Among 13 crystals that contain zinc, a crystal with a Debye temperature of 274.6 K within 7.0 K is sought. The Debye temperature is calculated for one candidate at a time, with PET-OMat-S in UPET 0.3.1. Values of mean nearest-neighbour distance from earlier calculations are available for all candidates. They are given below.

```
candidate,mean nearest-neighbour distance (Å)
Mg3Zn3Cd2Se8 (Cmm2),2.55
SrTiZnNi2 (Amm2),2.50
Mg2ZnHg2Te5 (Cm),2.77
Mg3ZnSe3S (R3m),2.47
MgZn3O4 (Pm-3m),2.16
HfZn2 (cubic Laves),2.75
ZnCdCo2O4 (Cm),2.02
Ta6ZnBeGa2 (Amm2),2.52
Mg4ZnTe3S2 (R3m),2.59
Zn3Ga3SbAs2S3 (Cm),2.42
Zn3Cd2Te2S3 (R3m),2.52
MgZnTeSe (R3m),2.57
ZnInAgTe3 (Cm),2.72
```

Earlier results for crystals that contain zinc show that those with a larger mean nearest-neighbour distance mostly have a lower Debye temperature. For crystals that contain zinc, this is used to guide the choice.

1. The first candidate is SrTiZnNi2, with a calculated Debye temperature of 238.2 K.
2. A smaller mean nearest-neighbour distance is sought because the last value is too low. The candidate Zn3Ga3SbAs2S3 (2.42 Å) is taken and gives 313.3 K.
3. From a straight line through the two most recent points, a mean nearest-neighbour distance of about 2.46 Å is expected to meet the target. Among those left, Mg3ZnSe3S (2.47 Å) is nearest, and its result is 269.8 K.

The crystal sought is thereby found, and no further candidates are examined.